For PbI2 (P6_3mc), the question is which number of layers brings the ionisation energy to 6.440 eV within 0.010 eV. Calculations with rev-vdW-DF2 in VASP 6.6.1 were used to find out. It should be said that runs could only be carried out at 1, 2, 3 and 4 layers, and no intermediate settings were considered.

The search began with a run at 1 layer, giving 6.511 eV.

The first run used the setting at one end of the available range, and the value it gave was too high. This meant that only the settings on one side of it were left to try, so the next run used 3 layers, which gave 6.363 eV.

The results at 1 layer and 3 layers are on either side of the target, so 2 layers was chosen next. This gives 6.436 eV.

This is within the tolerance, so the search ended here.